The target is a volume per atom of 25.5 Å³, within 0.4 Å³, and the candidates are 10 crystals that contain tin. Calculations with PET-OMat-S in UPET are run for one candidate after another. Each candidate's mean atomic mass is already known. The table below lists these values.

| candidate | structure | mean atomic mass (u) |
|---|---|---|
| PtSn4 | Ccce | 134 |
| Sc6InSnC2 | Fm-3m | 53 |
| Au3SiSn3 | Cm | 139 |
| SnGeSiC | Pmn2_1 | 58 |
| SnPb2Te2Se | Imm2 | 145 |
| Si21Ge2Sn | Cm | 36 |
| Si8Ge3Sn | Cm | 47 |
| Ge7Sn3 | Imm2 | 86 |
| Sn3TeSe2 | I4/mmm | 107 |
| Si6Sn5C | Cm | 65 |

For crystals that contain tin, earlier results indicate that the volume per atom is mostly larger where the mean atomic mass is higher. The search uses this to decide which candidate to try. For the first candidate, Sn3TeSe2, the calculation gives 29.6 Å³. Since the value is too high, a candidate with a lower mean atomic mass is chosen next. This is Si6Sn5C, whose mean atomic mass is 65 u, and its result is 22.3 Å³. From the last two points, a straight line predicts a mean atomic mass of roughly 83 u. The nearest remaining crystal is Ge7Sn3, with 86 u. It yields 27.5 Å³. With the results at hand and the rule that steered the search, a suitable crystal would have a mean atomic mass somewhere between 65 u and 86 u. Among the candidates not yet tried, none lies in that range, and the search is closed after three runs. For reference, the closest value found was 27.5 Å³, obtained for Ge7Sn3.